We search 9 crystals that contain hafnium for a mean nearest-neighbour distance of 2.3131 Å within 0.0300 Å, running LDA in VASP for one candidate after another.

Known values of the mean atomic mass for the candidates:

| candidate | structure | mean atomic mass (u) |
|---|---|---|
| Hf3Si5C8 | P-4 | 48.25 |
| HfRu2MoN2 | P4mm | 84.10 |
| Hf2TeSe3 | P3m1 | 120.25 |
| ZrHf | WC type | 134.86 |
| Zr2Hf2C3N | R3m | 73.68 |
| Hf2NbWO8 | Pm | 63.48 |
| Hf5TaSi2C4 | P-3m1 | 98.13 |
| Hf3Nb2C5 | R-3m | 78.13 |
| HfTiCN | R3m | 63.09 |

In earlier results for crystals that contain hafnium, the mean nearest-neighbour distance is mostly larger where the mean atomic mass is higher. The search relies on this within these crystals.

For HfRu2MoN2, the first candidate, the calculated mean nearest-neighbour distance is 2.0504 Å. Since the value is too low, we choose Hf2TeSe3, whose mean atomic mass is higher at 120.25 u. The result is 2.6852 Å. A straight line through the last two results puts the target at a mean atomic mass of about 99.06 u. Of the remaining candidates, Hf5TaSi2C4 comes nearest (98.13 u) and gives 2.3169 Å. The search therefore ends here, with this crystal as the one sought.